Here the biaxial strain in the (001) plane serves as the setting to be tuned. The goal is an effective hole mass of 2.214 mₑ for Rb2KInF6 (Fm-3m), within 0.004 mₑ, as calculated with PBEsol in GPAW. The available runs cover the settings 0, +1.2, +2.4 and +3.6 %. No other setting can be run.

The initial setting is 0 %. It gives 2.105 mₑ. The first run was made at an extreme setting. Its result was too low. This left only the settings on one side as candidates. The next choice was +2.4 %, which gave 2.221 mₑ. Since the results at 0 % and +2.4 % bracket the target, +1.2 % is chosen next. It yields 2.202 mₑ. The search ends without a setting that meets the target. The results for the neighbouring settings +1.2 % and +2.4 % enclose the target of 2.214 mₑ. Both lie outside the tolerance. The better of the two is +2.4 %, which gives 2.221 mₑ. Interpolating linearly between them gives about +2.0 % for the target.